Here we look for a strain along [100] under uniaxial stress that brings the uniaxial stress of CuAgSnSe3 (Cm) to -0.368 GPa. The tolerance is 0.070 GPa. The runs use MACE-MPA-0 in MACE. Keep the available settings in mind. They are -1.5, -0.75, +0.75 and +1.5 %, and nothing in between.

The first run, at +1.5 %, gives 0.737 GPa. With the value too high, we look to what we know: more stretching needs more tensile stress. This points to +0.75 %, which gives 0.371 GPa. Draw a straight line through the last two results. It hits the target near -0.76 %. We run at -0.75 %, the closest setting we have, and get -0.374 GPa. Good, that is within the tolerance. No more runs are needed.

Here are all the runs from above, in the order in which they were done.

| strain (%) | uniaxial stress (GPa) |
|---|---|
| 1.5 | 0.737 |
| 0.75 | 0.371 |
| -0.75 | -0.374 |